### Search for a target maximum zone-centre phonon frequency without LO shift among crystals that contain nickel

Calculations with r2SCAN in the unnamed code, carried out for one candidate at a time, are used to find which of 9 crystals that contain nickel has a maximum zone-centre phonon frequency without LO shift of 617.75 cm⁻¹ within 8.00 cm⁻¹. The following table gives the known mean atomic mass of every candidate.

```
candidate  structure  mean atomic mass (u)
NiPd3Si8       Pm-3m                  50.2
Al4Ni3Ru      P4/mmm                  48.1
Ni2AuSn      Heusler                 108.3
Ti2Ni3S2        R-3m                  48.0
NiRu          P4/mmm                  79.9
Ni2AsBr        P-4m2                  68.1
Zr3Ni3Sb4      I-43d                  93.7
Co2NiSi6       P-3m1                  38.3
Na2NiO2         Immm                  27.3
```

For crystals that contain nickel, previous results show a lower maximum zone-centre phonon frequency without LO shift in most cases where the mean atomic mass is higher. This relation directs the search.

The first candidate is NiRu, with a maximum zone-centre phonon frequency without LO shift of 235.71 cm⁻¹.

Since the result is too low, Na2NiO2 is chosen next for its lower mean atomic mass (27.3 u). Its calculation yields 614.83 cm⁻¹.

The result matches the target of 617.75 cm⁻¹ within the tolerance, so this is the crystal that was looked for.